Finding the biaxial strain in its plane that gives MoS2 (single layer) the film height I want

Which biaxial strain in its plane brings the film height of MoS2 (single layer) to 3.078 Å, within 0.005 Å, can be answered with PBE calculations in VASP, and that is what was done here. The choice is restricted to -2.4, -1.2, 0, +1.2 and +2.4 %, since those are the only settings at which runs can be made.

A first calculation at 0 % comes out at 3.125 Å.

That is higher than wanted. To find out in which direction to move, a second run was done at -1.2 %, with the result 3.151 Å.

From a straight line through the last two runs, the target should be met at around +2.2 %. The closest setting is +2.4 %, and it gives 3.077 Å.

This is close enough to the target of 3.078 Å, and the search ends after three runs.